We want the thickness of a hydrogen-capped film with (10-10) faces at which the ionisation energy of SiC (wurtzite) comes to 4.989 eV, give or take 0.006 eV, and we are finding it with PBE+D3 in SIESTA. For the geometry, we relied on structures relaxed earlier with PBEsol. The available settings are 5.3, 8, 10.7 and 13.3 Å, and nothing in between can be run.

The first run, at 8 Å, gives 5.020 eV. Since the value is too high and one run can't show the direction, we checked 13.3 Å as well, which gives 4.972 eV.

Since the target falls between what we got at 8 Å and at 13.3 Å, the next run is at 10.7 Å, between the two. The result is 4.987 eV. With that inside the tolerance, we can stop. The search used three runs altogether.

Here are all the runs so far, in the order they were made.

\begin{tabular}{lr}
\hline
thickness (Å) & ionisation energy (eV) \\
\hline
8 & 5.020 \\
13.3 & 4.972 \\
10.7 & 4.987 \\
\hline
\end{tabular}